# Search over the biaxial strain in the (0001) plane for a target density in Ru4SiGe3 (R3)

Objective: the biaxial strain in the (0001) plane at which Ru4SiGe3 (R3) has a density of 9.62 g/cm³, to within 0.03 g/cm³. Method: PBE as implemented in VASP 6.6.1. Calculations are available only at the following settings: -2, -1, 0, +1 and +2 %.

The search starts at 0 %, giving 9.43 g/cm³. The current value is too low. Since stretching a crystal usually lowers its density, the next run uses -2 % and gives 9.70 g/cm³.

The linear estimate is -1.4 %. The nearest setting, -1 %, is calculated next and gives 9.57 g/cm³. No setting meets the tolerance. The target of 9.62 g/cm³ lies between the results for -2 % and -1 %, which are neighbouring settings, but neither result is close enough. The closest is -1 %, at 9.57 g/cm³. Linear interpolation between the two places the target at about -1.4 %.